Task: find which of 14 crystals that contain nitrogen has a band gap of 4.412 eV, within 0.060 eV. Band gap is calculated one candidate at a time with LDA in CP2K 2026.2. The volume per atom of each candidate is known from earlier calculations and is listed below.

| candidate | structure | volume per atom (Å³) |
|---|---|---|
| InP2N3 | P6/mmm | 12.64 |
| Al3NO3 | R-3m | 8.87 |
| YAlIn2N4 | I-42m | 14.21 |
| AlB3P2N2 | P-6m2 | 12.76 |
| SiGeN2F2 | Cmmm | 9.78 |
| Sc3Ga2InN6 | C2 | 10.64 |
| AlGaPN | Pmm2 | 14.77 |
| AlIn3PN3 | P3m1 | 15.97 |
| Ti3P2N2 | P2_1/m | 14.56 |
| YAlN2 | R-3m | 11.01 |
| Ti2AlN | P6_3/mmc | 12.52 |
| SiGe2Sn3N8 | C2 | 12.31 |
| AlGaIn2N4 | Cm | 12.85 |
| Ga8Sb3As4N | P3m1 | 22.84 |

The choice is guided by earlier results for crystals that contain nitrogen: where the volume per atom is larger, the band gap is mostly smaller.

The search starts with SiGeN2F2: band gap is 1.609 eV.

Al3NO3 follows, chosen for its smaller volume per atom of 8.87 Å³. Result: 4.373 eV.

Search complete: Al3NO3, with 4.373 eV, after two runs.